Among 11 crystals of four elements, one with a formation energy within 0.080 eV/atom of -2.375 eV/atom is sought. Calculations are performed with revPBE in SIESTA for a single candidate at a time.

The table below lists the mean nearest-neighbour distance of the candidates, taken from earlier calculations.

\begin{tabular}{lrr}
\hline
candidate & structure & mean nearest-neighbour distance (Å) \\
\hline
ZrHfPb2O6 & P4/mmm & 2.268 \\
ScGeSbTe4 & Cmme & 3.015 \\
PdPt3Si3Ge & Pm & 2.474 \\
Al8PtRh2Ru & C2/m & 2.554 \\
Mg2Hg2TeSe3 & Cm & 2.704 \\
ScTa2GaO8 & Cm & 1.917 \\
Li2WGeO6 & P4/m & 2.004 \\
ZrHfN2F2 & P-4m2 & 2.256 \\
Sr2TiSnO6 & Fm-3m & 2.162 \\
Mg2Zn2TeSe3 & Cm & 2.596 \\
TiAlBi2O6 & P4/mmm & 2.091 \\
\hline
\end{tabular}

Among crystals of four elements, a larger mean nearest-neighbour distance has in earlier results mostly gone with a higher formation energy, and the selection is guided accordingly.

The first candidate is ScGeSbTe4, with a calculated formation energy of -0.379 eV/atom.

As the result exceeds the target, the next candidate should have a smaller mean nearest-neighbour distance. ZrHfPb2O6, at 2.268 Å, is chosen and yields -2.421 eV/atom.

It is thus the crystal that was sought, and the search ends here.